The minimum direct gap of crystals that contain gallium: locating a crystal with a wanted value

The question is which of 12 crystals that contain gallium has a minimum direct gap of 2.418 eV, within 0.100 eV. It is answered by calculating the minimum direct gap of the candidates one by one, with r2SCAN in the unnamed code. Earlier calculations have provided the formation energy of all candidates. They are collected in the following table.

| candidate | structure | formation energy (eV/atom) |
|---|---|---|
| Y2Sc2Ga2InN7 | Imm2 | −1.14 |
| YSc8Ga2InN12 | C2/m | −1.58 |
| Al6GaP7 | Cm | −0.72 |
| LiMg2GaS4 | I-42m | −1.43 |
| Al5GaAs6 | P31m | −0.60 |
| AlGaBN3 | P3m1 | −0.86 |
| Sc2Ga2InN5 | C2/m | −0.88 |
| Sr4AlGa3Si4H4 | P3m1 | −0.52 |
| GaSb | R-3m | −0.15 |
| AlGa4As5 | R3m | −0.49 |
| Lu2GaInO6 | P-6m2 | −2.88 |
| GaAgO2 | R-3m | −1.42 |

In earlier results for crystals that contain gallium, crystals with a higher formation energy mostly showed a smaller minimum direct gap. Candidates are therefore picked with this trend in mind.

The calculation is first made for LiMg2GaS4, giving 3.857 eV. The value is too high. The next candidate is therefore AlGa4As5, whose formation energy of −0.49 eV/atom is higher, and 1.128 eV is found for it. If a straight line is drawn through the last two results, the target is expected at a formation energy of about −0.93 eV/atom. The closest candidate left is Sc2Ga2InN5 (−0.88 eV/atom), for which 2.472 eV is obtained. This crystal is therefore the one that was looked for, and the search is complete.